**Which biaxial strain in the (010) plane gives Al2O3 (Pna2_1) the wanted in-plane stress**

For Al2O3 (Pna2_1), the biaxial strain in the (010) plane that gives an in-plane stress of 5.942 GPa, within 0.700 GPa, is sought here with PET-OMat-S in UPET 0.3.1. The accessible settings are limited to -2.4, -1.2, +1.2 and +2.4 %, and no intermediate values can be run.

The search starts at +2.4 %, which gives 7.965 GPa. Physically, more stretching needs more tensile stress. The value so far being too high, the next run uses −1.2 % and produces −4.614 GPa. At +1.2 %, chosen between −1.2 % and +2.4 % because the target lies between their results, the run gives 4.272 GPa. No setting meets the tolerance. The target of 5.942 GPa lies between the results for +1.2 % and +2.4 %, which are neighbouring settings, but neither result is close enough. The closest is +1.2 %, with 4.272 GPa. A straight line between the two results reaches the target at about +1.7 %.